### Finding the share of Mg replaced by Zn that gives MgTe (NiAs type) a target mean nearest-neighbour distance

Goal of this workflow: a mean nearest-neighbour distance of 2.8935 Å (within 0.0060 Å) for MgTe (NiAs type), reached by adjusting the share of Mg replaced by Zn. Each run is a PBEsol calculation in the unnamed plane-wave code. The set of settings that can be run is fixed to 0, 16.7, 50, 83.3 and 100 %.

The first run, at 0 %, gives 2.9536 Å. With the first run at the end of the range already too high, every remaining candidate lies on one side. The workflow picks 16.7 % and obtains 2.9144 Å. We are getting closer but are not there yet, so we continue to 83.3 % and obtain 2.8437 Å. A linear estimate from the last two runs suggests 36 %. The nearest setting on offer is 50 %, and it gives 2.8924 Å. This meets the target within the tolerance. The search took four runs in total.